The question is which biaxial strain in the (001) plane brings the volume per atom of FeNi2MoP2 (Amm2) to 11.229 Å³, within 0.020 Å³. Calculations with PBEsol in VASP answer it. The available settings are -2, -1, 0, +1 and +2 %. No others can be run.

At 0 %, the first result is 11.388 Å³.
The value so far is too high. It is known that stretching a crystal usually gives it more volume. This points to -1 %. The run there gave 11.274 Å³.
The value improved but still misses the target. The search moves on to -2 % and gets 11.166 Å³.
The results for -2 % and -1 % straddle 11.229 Å³. These settings are neighbours. Neither result is close enough. -1 % gives the nearest value, 11.274 Å³. A straight line between the two results meets the target near -1.4 %.